At which pressure does the lattice parameter c of YSc2InN4 (P4mm) reach 9.270 Å, within 0.007 Å? I answer this with MACE-MPA-0 calculations in MACE. The available settings are 0, 2.5, 5 and 7.5 GPa, and I have no runs between them.

My first run is at 0 GPa and yields 9.327 Å. The value so far is too high. Since pressure usually shortens the lattice parameters, I moved to 5 GPa, which gave 9.225 Å.

From a straight line through the last two points, the target should lie at about 2.8 GPa. The closest setting I can use is 2.5 GPa, and it gives 9.273 Å. This is within the tolerance, so I stopped after three runs.